Search for a wanted maximum gap near the Fermi level among point defects in crystals that contain gallium

Among 15 point defects in crystals that contain gallium, the task is to find one with a maximum gap near the Fermi level of 1.3 eV, within 0.1 eV. The maximum gap near the Fermi level is calculated with r2SCAN in the unnamed plane-wave code, one candidate at a time. From earlier calculations, the distance to the site's neighbours is already known for each candidate. The values are as follows.

```
candidate   crystal structure                      defect  mean distance to neighbours (Å)
GaCuW2O8                   P2                     12.5% N                           1.9051
AlGa5As6                   R3  Si-doped, cell of 24 atoms                           2.4061
Al5GaAs6                 Pmm2   S-doped, cell of 48 atoms                           2.4757
Sc2AlGaO6                  R3  Si-doped, cell of 40 atoms                           1.8319
AlGa7N8                    Cm   P-doped, cell of 48 atoms                           2.2098
GaF3                     R-3c  Co-doped, cell of 32 atoms                           1.9099
Mg2GaCuSe4              I-42m  As-doped, cell of 40 atoms                           2.4802
Ga2AsP                  P-4m2                       5% Hg                           2.5434
Ga2AgAsSe2              I-4m2  Sn-doped, cell of 30 atoms                           2.7077
Ga4SnSb2Te              I-42m   I-doped, cell of 32 atoms                           2.9803
InGaZnO4                  R3m  Ag-doped, cell of 28 atoms                           2.2083
AlGa2InAs4              P-4m2  Cd-doped, cell of 32 atoms                           2.6144
Al2Ga2GeO8               C2/m  Cl-doped, cell of 26 atoms                           2.5011
Al2GaInN4                  Cm  Si-doped, cell of 32 atoms                           1.7989
GaAgTe2                 I-42d                    6.25% As                           2.4874
```

Since earlier results for point defects in crystals that contain gallium mostly pair a larger distance to the site's neighbours with a smaller maximum gap near the Fermi level, the distance to the site's neighbours of each candidate serves as a guide to its maximum gap near the Fermi level.

Starting with Cd-doped AlGa2InAs4, the calculated maximum gap near the Fermi level is 0.8 eV. Since the value is too low, the next choice is S-doped Al5GaAs6, with a smaller distance to the site's neighbours of 2.4757 Å. The result is 1.8 eV. A linear estimate puts the target at a distance to the site's neighbours of about 2.5450 Å. Of the remaining crystals, Ga2AsP with 5% Hg comes closest with 2.5434 Å, and its calculation gives 1.4 eV. This crystal meets the requirement, and the search ends here.